## Finding the strain along [100] under uniaxial stress that gives Si2N2O (Cmc2_1) a target minimum direct gap

Question: at which strain along [100] under uniaxial stress does the minimum direct gap of Si2N2O (Cmc2_1) reach 5.089 eV, within 0.020 eV? Calculations with LDA in VASP answer it. We can run at -2, -1, 0, +1 and +2 % only.

Starting at -1 % gives 5.028 eV. This is below the target. With a single run the direction is unclear, so 0 % is tried next: 4.953 eV. A straight line through the two latest runs hits the target at about -1.8 %. At -2 %, the nearest available setting, the result is 5.096 eV. The target, 5.089 eV, is reached within tolerance, so the search ends here after three runs.